Finding a crystal with a given formation energy among crystals that contain silicon

Goal: a formation energy of −0.540 eV/atom (tolerance 0.100 eV/atom) among 9 crystals that contain silicon. Method: PBEsol in VASP, one candidate per run.

The mean nearest-neighbour distance of each candidate is known from earlier calculations and is listed below.

| candidate | structure | mean nearest-neighbour distance (Å) |
|---|---|---|
| Ti3Ta3Si2C4 | P3m1 | 2.2294 |
| ZrSi3O8 | C222 | 1.8064 |
| Si5Pb3 | C222 | 2.6183 |
| Co2PdPt3Si3 | Amm2 | 2.3771 |
| HfMoSi4 | Cmme | 2.6103 |
| Si3Sn7 | Imm2 | 2.7574 |
| EuPd2Si2 | I4/mmm | 2.5692 |
| MnWSi2 | Amm2 | 2.3920 |
| Si3SnO8 | P3 | 1.6429 |

For crystals that contain silicon, earlier results show that a larger mean nearest-neighbour distance mostly goes with a higher formation energy, and I choose the next candidate on that basis. I began with MnWSi2, whose formation energy I calculated as −0.150 eV/atom. The result is above the target. Next came Ti3Ta3Si2C4, with a smaller mean nearest-neighbour distance of 2.2294 Å, which gave −0.784 eV/atom. The two latest results, joined by a straight line, point to a mean nearest-neighbour distance of roughly 2.2920 Å. I chose Co2PdPt3Si3, whose mean nearest-neighbour distance of 2.3771 Å is closest, and got −0.496 eV/atom. With this result inside the tolerance, I have found the crystal, after three runs.